The question here is which biaxial strain in the (001) plane brings the longitudinal speed of sound of BaS (rock salt) to 4.215 km/s within 0.008 km/s, and we address it with PBEsol in Quantum ESPRESSO 7.5. Because the runs could be performed only at -1, -0.5, 0, +0.5 and +1 %, the search for the wanted value is restricted to these settings.

A first calculation at 0 % gives 4.297 km/s. Since the value is too high and one point gives no direction, we try +0.5 % next, which yields 4.255 km/s.

A linear estimate from the last two runs points to about +0.98 %, so we run at +1 %, the closest available setting, and obtain 4.213 km/s. This lies within the tolerance, so the search ends here.

The table below lists every run described above, in the order in which it was made.

```
strain (%)	longitudinal speed of sound (km/s)
0	4.297
0.5	4.255
1	4.213
```